### Searching films with (11-20) faces that contain platinum for a target work function

Among 15 films with (11-20) faces that contain platinum, I look for a work function of 4.79 eV within 0.07 eV. Each candidate is calculated in turn with PBEsol in the unnamed code.

From earlier calculations, I have the following values of mean nearest-neighbour distance for the candidates.

\begin{tabular}{lrrr}
\hline
candidate & crystal structure & film & mean nearest-neighbour distance (Å) \\
\hline
SrPt2Si(11-20) & P6\_222 & 4.1 Å & 2.4311 \\
MnFeNiPt(11-20) & R3m & 5.3 Å & 2.4341 \\
Co2Ni2Pt(11-20) & R3m & 5.1 Å & 2.3660 \\
YGaPt2(11-20) & P6\_3/mmc & 10.8 Å & 2.6475 \\
Sc4GaPt3(11-20) & R-3m & 4.6 Å & 2.6512 \\
SrZnGaPt(11-20) & R3m & 4.4 Å & 2.6278 \\
Al6NiPt3(11-20) & P3m1 & 8.3 Å & 2.4779 \\
Al6Ni2CuPt(11-20) & P3m1 & 4.1 Å & 2.4419 \\
Ti2Pt2SiGe(11-20) & R3m & 6.2 Å & 2.4674 \\
Cu4Ag3Pt(11-20) & R3m & 6.8 Å & 2.5404 \\
Ba2PdPtAs2(11-20) & – & 9 Å, Pt at the surface & 2.6949 \\
Ni4PdPt2(11-20) & R3m & 5.3 Å & 2.4258 \\
Co3Ni5Pt2Si20(11-20) & – & 9 Å, Pt at the surface & 2.3089 \\
AgPtBi2(11-20) & P-3m1 & 8.9 Å & 2.7595 \\
Mg2PtSn(11-20) & P6\_3/mmc & 11.5 Å & 2.6789 \\
\hline
\end{tabular}

In earlier results for films with (11-20) faces that contain platinum, candidates with a larger mean nearest-neighbour distance mostly showed a smaller work function. I choose the next candidate accordingly.

1. For the first candidate, Cu4Ag3Pt(11-20), the calculation gives 4.52 eV.
2. The value lies below the target, so I select Al6NiPt3(11-20), with a smaller mean nearest-neighbour distance of 2.4779 Å. I find 4.81 eV.

I find the target of 4.79 eV met by Al6NiPt3(11-20), with 4.81 eV, after two runs.